This section records a search among 13 crystals of three elements for one with an effective electron mass of 0.244 mₑ, within 0.030 mₑ. Each candidate was calculated in turn with PBEsol in CP2K. I start from the minimum direct gaps obtained in earlier calculations, which the table below gives for each candidate.

| candidate | minimum direct gap (eV) |
|---|---|
| Si3SnO8 (P3) | 3.322 |
| ZnCd4Te5 (R3m) | 0.486 |
| La5LuO9 (R3) | 3.879 |
| Rb3NbTe4 (I-42m) | 1.428 |
| K2MgH4 (I4/mmm) | 3.132 |
| GaInN2 (R-3m) | 0.423 |
| LiAlC (P6_3/mmc) | 2.152 |
| Zr3GeO8 (P-4m2) | 1.049 |
| Al3InO6 (R3) | 3.680 |
| Si2PbC3 (Imm2) | 0.593 |
| LaLuSe3 (C2/m) | 0.925 |
| CaSnS2 (R-3m) | 1.139 |
| LiAlTe2 (I-42d) | 2.174 |

Among crystals of three elements, earlier results show that those with a larger minimum direct gap mostly have a larger effective electron mass. I used this to guide the choice.

I started with LiAlTe2, which gives 0.377 mₑ. The result lies above the target, so the next candidate was CaSnS2, with a smaller minimum direct gap of 1.139 eV. Its result is 0.248 mₑ. I therefore take this crystal as the answer to the search, after two runs in total.